The aim here is to find the thickness of a hydrogen-capped film with (10-10) faces at which the band gap of SiC (wurtzite) reaches 3.007 eV, within 0.040 eV. Calculations with PBE+D3 in SIESTA 5.4.2 provide the answer. All values refer to crystal structures that were relaxed beforehand with PBEsol. Runs are available at 5.3, 8, 10.7 and 13.3 Å and at no other settings.

At 10.7 Å, the opening run comes out at 2.753 eV.

Since the value is too low and the direction is not yet known, a second run is made at 8 Å. It yields 2.986 eV.

This result is close enough to the target of 3.007 eV, and the search stops.